**Tuning the volume per atom of Fe3Ni2Pd (C2/m) by biaxial strain in the (001) plane**

The volume per atom of Fe3Ni2Pd (C2/m) is to reach 12.30 Å³, within 0.03 Å³, by choice of the biaxial strain in the (001) plane. Runs use PET-OMat-S in UPET. The available settings are limited to -2, -1, 0, +1 and +2 %.

At 0 % the result is 12.15 Å³. The value so far is too low. Since stretching a crystal usually gives it more volume, the next run uses +2 %, which gives 12.44 Å³. A linear estimate through the last two results gives about +1.0 %. Nearest available is +1 %: 12.29 Å³. This is within the tolerance. The search is complete after three runs.